## On the dependence of the mean nearest-neighbour distance of Pd (fcc) on pressure

The aim is to find, by calculation with GFN1-xTB in tblite, the pressure for which the mean nearest-neighbour distance of Pd (fcc) equals 2.791 Å within 0.005 Å. Calculations are available at 0, 5, 10 and 20 GPa and at no other settings.

A first calculation is made at 0 GPa and returns 2.819 Å. The value so far is too high. Since pressure usually brings the atoms closer together, the next setting is 10 GPa, which gives 2.765 Å. Drawing a straight line through the two latest points, one expects the target at roughly 5.2 GPa. At 5 GPa, the nearest setting available, the calculation gives 2.790 Å. Here the result agrees with the target of 2.791 Å to within the tolerance, and the search closes after three runs.